**Density across crystals that contain scandium and choice of a crystal with the wanted value**

Which of 13 crystals that contain scandium has a density of 4.724 g/cm³, within 0.200 g/cm³? To answer this, the density was calculated for one candidate at a time with PBE in the unnamed plane-wave code.

The table that follows gives the mean atomic mass of each candidate, known in advance.

```
candidate  structure  mean atomic mass (u)
Sc4BP3         P-3m1                  35.4
Sc2AlAs3      P4/mmm                  56.9
ScGa3P2       P4/mmm                  52.7
Sc2SnSe5       P-3m1                  75.4
ScGaOs      P6_3/mmc                 101.6
Sr3Sc4Ta       P-43m                  78.0
ScSbS3        P4/mmm                  52.6
ScNbTe3          R32                 104.1
CsScCl3       I4/mcm                  56.8
Sc2Ta          P-3m1                  90.3
ScAl4N         F-43m                  27.8
ScSb2P3       P4/mmm                  63.6
Sc2As          P-62m                  54.9
```

In earlier results for crystals that contain scandium, a higher mean atomic mass usually came with a higher density. Candidates were selected with this in mind.

First in line is ScGa3P2, yielding 3.777 g/cm³.

Since the value is below the target, the next choice is ScSb2P3, whose mean atomic mass is higher at 63.6 u. The result is 4.695 g/cm³.

The search thus ends with this crystal, which meets the target within the tolerance.